This entry searches 14 crystals that contain nickel for one whose maximum zone-centre phonon frequency without LO shift is 381 cm⁻¹ to within 7 cm⁻¹. Candidates are calculated one after another with MACE-MPA-0, using MACE 0.3.16.

For each candidate, the table gives the mean atomic mass, which is known in advance.

| candidate | mean atomic mass (u) |
|---|---|
| ZnNiSe2 (R-3m) | 70.50 |
| NiRh7 (Im-3m) | 97.38 |
| Al2NiCu (Heusler) | 44.05 |
| NiIr3Si8 (Pmmm) | 71.67 |
| Ni3Pd (Pmmm) | 70.62 |
| Fe4Co3Ni (P4/mmm) | 57.36 |
| Al2CoNi3 (P4mm) | 48.16 |
| Al7NiCu4 (Pmmm) | 41.81 |
| ZnFeCo2Ni4 (Pmm2) | 59.23 |
| AlNi (Cmcm) | 42.84 |
| Al5Ni4Cu (P-6m2) | 43.32 |
| InNi4Ag (P-6m2) | 76.24 |
| NiPb3P4 (I-42m) | 100.52 |
| Ni8Si7Ge (R3) | 46.17 |

Within crystals that contain nickel, previous results suggest that a higher mean atomic mass usually comes with a lower maximum zone-centre phonon frequency without LO shift, so the mean atomic mass serves as a guide. Starting with InNi4Ag, the calculation gives 230 cm⁻¹. As the result is too low, the search moves to a lower mean atomic mass and takes Al7NiCu4 (41.81 u), which comes out at 439 cm⁻¹. By a linear estimate from the last two results, the target corresponds to a mean atomic mass near 51.36 u. The closest remaining candidate is Al2CoNi3 (48.16 u), which yields 286 cm⁻¹. A straight line through the last two results puts the target at a mean atomic mass of about 44.22 u. Of the candidates left, Al2NiCu comes nearest, at 44.05 u, and gives 318 cm⁻¹. That is too low, so a crystal with a lower mean atomic mass is chosen next: AlNi, whose mean atomic mass is 42.84 u. It gives 385 cm⁻¹. This meets the target of 381 cm⁻¹ within the tolerance, so this crystal is the match, after five runs.